Which strain along [100] under uniaxial stress gives In2AgAu4Sn (Pmm2) a volume per atom of 19.73 Å³, within 0.01 Å³? We address this with PET-OMAD-S calculations in UPET. Calculations are available only at -2.25, -1.5, -0.75 and 0 %.

The initial setting is -1.5 %. It yields 19.68 Å³. The current result is too low. It is known that stretching a crystal usually gives it more volume. This points to -0.75 %, which yields 19.73 Å³. The search is complete after two runs, as this result lies within the tolerance.